Using GPAW 26.7.0 with GLLB-SC, we looked for the shear strain between [010] and [100] at which Ga3As2P (Imm2) attains a band gap of 1.597 eV, accepting results within 0.006 eV. We used structures that had previously been relaxed with PBEsol. Runs are available at 0, +1.12, +2.25 and +3.38 % and at no other settings.

Our first calculation was done at 0 %. It yields 1.621 eV.

Because the first run was already at a limit of the range and came out too high, the remaining choices all fall on one side. +2.25 % was next in line and produced 1.553 eV.

From a straight line through the last pair of results, the target should be reached near +0.8 %. The nearest setting available to us is +1.12 %, and it yields 1.595 eV.

This is within the tolerance of the target value, so the search ends here after three runs.